Choice of a crystal among crystals of space group P-1 by formation energy

The task is to find, among 9 crystals of space group P-1, one with a formation energy of -1.92 eV/atom within 0.09 eV/atom. Candidates are calculated one by one with PBE in VASP 6.6.1. The mean atomic mass of the candidates, known in advance, is listed below.

```
candidate   mean atomic mass (u)
CuWS4                      62.60
Mg4MnTlCd                  66.99
In12Fe5Co2                 93.42
Ba2HoCoSe5                 99.26
Sc2Nb2AgAu                 96.76
Sr5Sb2PO12                 45.23
ScAl2Ga2N5                 30.84
Rb4SnO4                    58.29
Y4TiNi3O12                 38.58
```

Among crystals of space group P-1, a higher mean atomic mass has mostly gone with a higher formation energy in earlier results, and the search uses this as a guide. For the first candidate, Y4TiNi3O12, the formation energy comes out as -2.55 eV/atom. Since the value lies below the target, Rb4SnO4 is chosen next for its higher mean atomic mass of 58.29 u. It yields -1.48 eV/atom. The last two results, joined by a straight line, call for a mean atomic mass near 50.18 u. Among those left, Sr5Sb2PO12 (45.23 u) is closest. It gives -2.17 eV/atom. After three runs, no crystal has been found. The results and the guiding rule place the mean atomic mass of the wanted crystal between 45.23 u and 58.29 u. None of the remaining candidates has a mean atomic mass in this interval. The nearest value, -2.17 eV/atom, belongs to Sr5Sb2PO12.